# A search over crystals of space group I4/mmm for a set formation energy

The task is to find, among 11 crystals of space group I4/mmm, a crystal whose formation energy is -0.43 eV/atom. A deviation of 0.09 eV/atom is allowed. The calculations use BEEF-vdW in VASP, one crystal after another.

Each candidate's mean nearest-neighbour distance is known from earlier calculations and is shown in the table.

```
candidate	mean nearest-neighbour distance (Å)
AlO	1.941
Ti3Al4	2.781
Hf2TiC3	2.228
Al4Co2AgRu	2.507
ZrHf2C3	2.322
Ta3Pd2	2.773
P2SeO2	2.220
Ba2NbO4	2.254
Ru8W	2.703
Ta2Ru	2.774
Sr2PbO4	2.227
```

Earlier results for crystals of space group I4/mmm show that those with a larger mean nearest-neighbour distance mostly have a higher formation energy. We use this to choose the next candidate. The search begins with Ta3Pd2, which gives -0.27 eV/atom. Too high. We move to a smaller mean nearest-neighbour distance and choose Ru8W (2.703 Å). This gives 0.08 eV/atom. For Ru8W the value moved the wrong way. The rule of thumb fails here. The mean nearest-neighbour distance alone does not decide the result. We continue. We are too high. A crystal with a smaller mean nearest-neighbour distance should help. Al4Co2AgRu has 2.507 Å and gives -0.45 eV/atom. This matches the target of -0.43 eV/atom, so this crystal is the answer.